### The strain along [010] under uniaxial stress required for a target transverse strain of PdPt3Ge4 (Pm)

The task is to find the strain along [010] under uniaxial stress at which PdPt3Ge4 (Pm) has a transverse strain of −0.347 %, within 0.070 %, using r2SCAN in VASP. Calculations are available only at the following settings: -2, -1, +1 and +2 %.

A first run is made at +2 %. It gives −0.686 %. It is known that a crystal that is stretched in one direction usually shrinks across it. As the value is too low, the search moves to +1 % and obtains −0.337 %. The target of −0.347 % is thus met within the tolerance, and the search stops here.